It is to be found which of 11 crystals of space group P-3m1 reaches a formation energy of -1.78 eV/atom to within 0.07 eV/atom. For this, r2SCAN+rVV10 calculations in VASP are run on one candidate at a time. The following table lists the volume per atom of the candidates, taken from earlier calculations.

| candidate | volume per atom (Å³) |
|---|---|
| GeSnSe4 | 24.69 |
| Ti3SbO2 | 12.83 |
| Sc4GeTe6S | 27.95 |
| GeAs4Te6S | 26.80 |
| K2PtC2 | 23.29 |
| Ga2Pb2Te5 | 30.14 |
| GeSnO4 | 12.01 |
| CaAg2S2 | 20.43 |
| GeSnS4 | 21.39 |
| Ti3AsO2 | 11.91 |
| GeSnTe4 | 29.00 |

In choosing candidates, use is made of earlier results for crystals of space group P-3m1, in which a higher formation energy was mostly found where the volume per atom was larger.

A first calculation was made for GeSnTe4, giving -0.03 eV/atom. Since the result was too high, Ti3SbO2 was chosen next for its smaller volume per atom of 12.83 Å³. A value of -1.76 eV/atom was obtained. With this result, the crystal sought is identified, and the search is stopped.